The task is to find, among 14 crystals that contain fluorine, one with a density of 5.05 g/cm³, give or take 0.20 g/cm³. Each candidate is calculated in turn with PBE in the unnamed code. The mean atomic mass of each candidate is known in advance, as the table shows:

\begin{tabular}{lr}
\hline
candidate & mean atomic mass (u) \\
\hline
Pt2F (I4/mmm) & 136 \\
Ga3F2 (P-3m1) & 49 \\
PtF2 (P4/mmm) & 78 \\
Ge4F (P6/mmm) & 62 \\
CaF (R-3m) & 30 \\
Ge2F3 (R-3m) & 40 \\
TlPbF3 (cubic perovskite) & 94 \\
ScF5 (P6/mmm) & 23 \\
EuZnAsF (P4/nmm) & 78 \\
Si3F2 (P-3m1) & 24 \\
YAl3F7 (P-6m2) & 28 \\
Co2F (antifluorite) & 46 \\
Na2IF (R-3m) & 48 \\
Sn2F (Pn-3m) & 85 \\
\hline
\end{tabular}

Among crystals that contain fluorine, a higher mean atomic mass usually goes with a higher density. The search uses this as a guide. First up is EuZnAsF, with a result of 6.62 g/cm³. The result is too high. The next pick is Ge4F, with a lower mean atomic mass of 62 u. It returns 5.30 g/cm³. A straight line through the last two results puts the target at a mean atomic mass of about 59 u. Of the candidates left, Ga3F2 comes nearest, at 49 u. It gives 5.05 g/cm³. This crystal matches 5.05 g/cm³ closely enough. The search is over.